**Pressure and the mean nearest-neighbour distance of Hf2WMo3N6 (P3m1)**

At which pressure does the mean nearest-neighbour distance of Hf2WMo3N6 (P3m1) reach 2.1922 Å, within 0.0006 Å? Calculations with r2SCAN in VASP 6.6.1 answer this. The available settings are 0, 2, 4 and 6 GPa. No others can be used.

We start at 6 GPa. The result is 2.1886 Å. The current result is too low. Because pressure usually brings the atoms closer together, the search turned to 4 GPa, which gave 2.1926 Å. This matches the target within the tolerance, so the search ends after two runs.